### Finding the biaxial strain in the (001) plane that gives Pb6Te5O (C2/m) a chosen density

We want to know the biaxial strain in the (001) plane at which Pb6Te5O (C2/m) has a density of 7.78 g/cm³, to within 0.03 g/cm³. The runs below were done with PBE in GPAW 26.7.0. Keep in mind that runs exist for -2.4, -1.2, 0, +1.2 and +2.4 % only.

The search begins with a run at 0 %. The result is 7.93 g/cm³.

The value so far is too high. Since stretching a crystal usually lowers its density, the next run moves to +1.2 %, which gives 7.79 g/cm³. This meets the target within the tolerance. In total the search took two runs.